### Progress on matching a set Young's modulus among crystals of space group Cm that contain palladium

Using SevenNet-l3i5 in SevenNet, we searched among 8 crystals of space group Cm that contain palladium for one whose Young's modulus is 102.54 GPa, allowing a deviation of 4.00 GPa, and calculated the candidates one by one.

As a starting point, the formation energy of each candidate, obtained in earlier calculations, is given in the table below.

```
candidate      formation energy (eV/atom)
ZnNiAgPd                            -0.08
Fe3Co3Ni4Pd2                         0.11
Ni2PdPtIr4Si8                       -0.63
CoNiPd2                              0.04
Ga2Pd3Sn2                           -0.47
GaNiAgPd                            -0.14
MnFe2Ni2Pd                          -0.04
NiCuAgPd                             0.10
```

The selection was guided by the trend seen earlier for crystals of space group Cm that contain palladium, in which a higher formation energy mostly comes with a higher Young's modulus. Our starting point was GaNiAgPd, for which the calculation gave 60.20 GPa. The result was too low. We therefore chose a candidate with a higher formation energy, NiCuAgPd with 0.10 eV/atom, and obtained 123.55 GPa. Following a straight line through the previous two results, we looked for a formation energy near 0.02 eV/atom. The best match left was CoNiPd2, with 0.04 eV/atom, and it gave 159.67 GPa. The value for CoNiPd2 went the wrong way, contrary to the rule we had assumed, so other influences besides the formation energy must play a part. We kept searching. Since the value lay above the target, the next candidate was ZnNiAgPd, which has a lower formation energy of -0.08 eV/atom, and its calculation returned 101.22 GPa. This is the crystal that was sought, so the search ended here after four runs.